Here I determine, with PBEsol calculations in the unnamed code, the uniaxial strain along z at which CsPbCl3 (cubic perovskite) has a shortest interatomic distance of 2.759 Å within 0.004 Å. The available settings are -3, -2.4, -1.8, -1.2, -0.6 and 0 %, and I have no runs between them.

I start at -3 %, which gives 2.725 Å. So far the result is too low, and stretching a crystal usually moves its atoms apart. I therefore tried -1.8 % next and got 2.759 Å. That is close enough to the target of 2.759 Å, and the search ends here.